This entry seeks, among 9 crystals of space group P-6m2, one with a longitudinal speed of sound of 5.60 km/s, within 0.07 km/s. The longitudinal speed of sound is calculated for one candidate at a time with MACE-MPA-0 in MACE. For every candidate the mean atomic mass is already available:

```
candidate	mean atomic mass (u)
Ta3Nb5N8	70.0
LaYAu2O4	85.7
Y5GaN6	49.9
AlCo2Ag	63.2
TiCo4Ge	59.4
InNi2Ag	85.0
HfTaNi6	88.9
ZrHfW2N4	86.7
In3Pd8Bi	117.1
```

Earlier results for crystals of space group P-6m2 show that those with a higher mean atomic mass mostly have a lower longitudinal speed of sound. This guides the choice among the candidates.

InNi2Ag comes first. Its longitudinal speed of sound is 4.02 km/s. The value is below the target. A candidate with a lower mean atomic mass, TiCo4Ge at 59.4 u, gives 5.65 km/s. Here the crystal that was looked for is found, and no further candidates are needed.